Setting the biaxial strain in the (110) plane to get the target volume per atom for C (diamond)

To see where the volume per atom of C (diamond) comes to 5.734 Å³ within 0.020 Å³, I varied the biaxial strain in the (110) plane and calculated each case with PET-OMat-S+D3(BJ) in UPET. The settings available to me are 0, +1, +2 and +3 %, and nothing in between.

At 0 %, the first result was 5.634 Å³. The last result was too low, and since stretching a crystal usually gives it more volume, +2 % was the sensible next setting. That run gave 5.848 Å³. A linear estimate from the two latest runs gives about +0.9 %. The nearest available setting is +1 %, and there the result was 5.740 Å³. That falls within the tolerance, so I did not need further runs. It took three runs in all.